## Which of the crystals that contain germanium has the wanted minimum direct gap

We have 14 crystals that contain germanium. We want one whose minimum direct gap is 2.15 eV, give or take 0.20 eV. Candidates are calculated one by one with revPBE in GPAW. The calculations used structures already relaxed with a different method, PBE. We start from the mean atomic mass, which is known for all candidates:

```
candidate  structure  mean atomic mass (u)
TiGeO4          Cmmm                    31
SiGe3         P6_3mc                    61
ZnGeN2        Pna2_1                    42
SiGeSn2O8       Pmmm                    39
SiGeS4          P2_1                    38
SiGeO4       P-42_1m                    27
GeO2        P4_12_12                    35
ZrTiGe2O6       I4mm                    38
Si14GeSn       P-42m                    37
ZnGeO2        Cmc2_1                    43
SiGeO4        C222_1                    27
TiGeO4        P2_1/c                    31
SiGeO4          P2_1                    27
SiGeO4          Cmmm                    27
```

Earlier work on crystals that contain germanium helps here. In those crystals, the minimum direct gap mostly falls as the mean atomic mass rises. So we pick candidates accordingly.

SiGeO4 (P2_1) comes first. Its minimum direct gap is 4.53 eV. Too high. The next candidate should have a higher mean atomic mass. We take ZnGeO2 (43 u), which gives 2.04 eV. So this crystal is the one sought. We stop here.